Screening films that contain nitrogen for a target ionisation energy

The task is to find, among 8 films that contain nitrogen, a crystal whose ionisation energy is 6.897 eV to within 0.060 eV. Each candidate is calculated separately using GPAW with PBE0@PBE. The crystal structures used here had already been relaxed with PBE before I ran these calculations.

The table below gives the band gap of each candidate, as known from earlier calculations.

```
candidate	crystal structure	film	band gap (eV)
Al3In2N5(11-20)	–	8 Å, In at the surface	2.43
AlN(10-10)	wurtzite	8.1 Å	4.46
Ge2SnN4(010)	P2_1/m	8.1 Å	1.82
LaNO4(110)	I4_1/amd	5.0 Å	5.65
AlGaInN3(11-20)	P3m1	9.9 Å	2.61
AlGa2P2N(010)	Cm	7.3 Å	3.25
GaInN2(11-20)	–	7 Å, Ga at the surface	2.44
SiGeN2O(100)	P2_1	19.3 Å	5.17
```

Among films that contain nitrogen, earlier results show that a larger band gap mostly goes with a higher ionisation energy. I let this guide which candidate to try.

Starting with SiGeN2O(100), I get 8.143 eV for the ionisation energy. Since the result is too high, I moved to AlGaInN3(11-20), whose band gap is smaller at 2.61 eV. The result is 6.500 eV. From a linear estimate over the last two runs, the band gap should be about 3.23 eV. The closest remaining candidate is AlGa2P2N(010) at 3.25 eV, which gives 6.413 eV. For AlGa2P2N(010) the value moved the wrong way, contrary to what the rule of thumb suggests. So the band gap does not decide everything, and I carry on. Since the result is too low, I moved to AlN(10-10), whose band gap is larger at 4.46 eV. The result is 6.922 eV. This crystal is the one that matches the target of 6.897 eV, so the search is complete.